Here the task is to find, among 13 crystals that contain lead, a crystal with a formation energy of -2.21 eV/atom, within 0.10 eV/atom. The formation energy is calculated in VASP 6.6.1 with r2SCAN, candidate by candidate. The search can draw on the mean atomic mass of each candidate, already known and given in the table below.

| candidate | mean atomic mass (u) |
|---|---|
| SiGe2Pb (I-42d) | 95.14 |
| SnPb2Te2Se (Cm) | 144.55 |
| SnPb2SeS2 (Imm2) | 112.70 |
| Si3Sn4Pb (Pmm2) | 95.79 |
| Mo3Ge2PbC2 (Cmm2) | 83.04 |
| Ti2SnPbO6 (P4/mmm) | 51.76 |
| Ge7Pb (Amm2) | 89.45 |
| Pb8Te6SeS (P-1) | 158.39 |
| ZrAl2PbO6 (R32) | 44.84 |
| SiGePb2O8 (C2/m) | 53.59 |
| Ag2PbPBr (Cmmm) | 106.76 |
| CdSnPb (Fmmm) | 146.11 |
| Nb2SnPb3O9 (Pm) | 71.34 |

Among crystals that contain lead, a higher mean atomic mass has mostly gone together with a higher formation energy in earlier results, and the choice of candidates follows this trend. SiGe2Pb is taken first, with a result of 0.15 eV/atom. Since the value is too high, Ti2SnPbO6 is chosen next for its lower mean atomic mass of 51.76 u. It yields -2.48 eV/atom. The last two results, joined by a straight line, point to a mean atomic mass of about 56.21 u. The next candidate is SiGePb2O8, whose mean atomic mass of 53.59 u comes closest, and it gives -1.53 eV/atom. After three runs, the search closes without a crystal of the required kind. The rule applied throughout, together with the values obtained, points to a mean atomic mass between 51.76 u and 53.59 u, yet no remaining candidate lies in that range. Of the computed crystals, Ti2SnPbO6 comes nearest, with -2.48 eV/atom.